For Sr2TiNbO6 (Fm-3m), the task is to find the strain along [110] under uniaxial stress at which the volume per atom equals 12.66 Å³ to within 0.01 Å³. The runs below are PET-MAD-S 1.6 calculations done in UPET 0.3.1. You may choose only among 0, +0.5, +1 and +1.5 %, since no other settings can be run.

A first calculation at 0 % yields 12.56 Å³. At this point the value is too low. It is known that stretching a crystal usually gives it more volume, so the search moves to +1 %. The result there is 12.62 Å³.

Following a straight line through the last two points, the target should lie near +1.67 %. So the next run is at +1.5 %, the closest setting, and gives 12.65 Å³. That is close enough to 12.66 Å³, and no further runs are needed.

Here is an overview of all the runs, given in the same order as they were made.

```json
[
  {"strain (%)": 0, "volume per atom (Å³)": 12.56},
  {"strain (%)": 1, "volume per atom (Å³)": 12.62},
  {"strain (%)": 1.5, "volume per atom (Å³)": 12.65}
]
```